The aim here is to find the biaxial strain in the (100) plane at which the strain normal to the plane of TaV3O8 (Cmmm) reaches -0.45 %, within 0.06 %. This is done with calculations using PBEsol in VASP 6.6.1. No settings other than -1.6, -0.8, +0.8 and +1.6 % can be used in the calculations.

A first run is made at -0.8 %, and it gives 0.29 %. Because a crystal that is stretched in a plane usually gets thinner across it, and the value at this point is too high, it makes sense to move to +0.8 %. This run gave -0.29 %.

A straight line through the last two runs reaches the target at about +1.24 %. The nearest setting available is +1.6 %, which gives -0.58 %. The search ends without a match. The results for +0.8 % and +1.6 % bracket the target of -0.45 %, but both are outside the tolerance, and there is no setting between them. The nearest result is -0.58 %, from +1.6 %. Drawing a straight line between the two results gives an estimate of about +1.24 % for the target.